The aim here is to find the biaxial strain in the (0001) plane that gives Zn2SeS (P3m1) a static permittivity of 10.8, within 0.1. I ran the calculations with PBE in VASP. The settings are limited to -1.5, 0, +1.5 and +3 %, so any run has to use one of them.

I began with a run at 0 % and got 9.9.

The result lies below the target, but one run says nothing about the direction, so I added a run at +3 %. That gave 10.8. Since this lies within the tolerance, no further runs were needed. The search took two runs in total.